This search covers 11 crystals of space group R3m. The goal is a band gap of 4.097 eV within 0.100 eV, and candidates are calculated one after another using LDA (VWN) in FLEUR. The structures used here were first relaxed with PBEsol. The tabulated values were then calculated on those fixed structures. For each candidate the mean atomic mass is known in advance. The values are as follows.

| candidate | mean atomic mass (u) |
|---|---|
| TaNbCN | 75 |
| Ni4AgPdSn2 | 86 |
| Al2SbP | 52 |
| Zn2TeSe | 84 |
| HfSiC2 | 58 |
| MgZnTeSe | 74 |
| HfTaCN | 96 |
| ScZnGaO4 | 35 |
| Ge2TeSe | 88 |
| Al2O3 | 20 |
| CaTiO3 | 27 |

We rely on a trend seen earlier for crystals of space group R3m: where the mean atomic mass is higher, the band gap is mostly smaller. This helps decide which candidate comes next.

The first candidate is HfSiC2, and its band gap comes out at 1.171 eV. Too low. We move to a crystal with a lower mean atomic mass, namely Al2O3 (20 u), which gives 4.110 eV. This is close enough to the target, and the search among the candidates ends here after two runs.